**Finding the pressure at which CdPdSi (Fmmm) reaches a target lattice parameter a**

At which pressure does the lattice parameter a of CdPdSi (Fmmm) reach 5.4770 Å, within 0.0050 Å? We answer this with PET-MAD-S 1.6 calculations in UPET. Only a fixed set of settings can be used. These are 0, 1.5, 3 and 4.5 GPa.

At 0 GPa, the first run gives 5.5510 Å. From physics we know that pressure usually shortens the lattice parameters. The current value is too high, so we move to 1.5 GPa. The result is 5.5196 Å. A straight line through the last two runs reaches the target at about 3.5 GPa. The nearest available setting is 3 GPa. It gives 5.4909 Å. This is closer, but still short of the target. The next run is at 4.5 GPa, further on. The result is 5.4646 Å. So none of the available settings works. The results for the neighbours 3 GPa and 4.5 GPa enclose 5.4770 Å, yet both lie outside the tolerance. The nearer one is 4.5 GPa, with 5.4646 Å. A straight line through both results reaches 5.4770 Å near 3.8 GPa.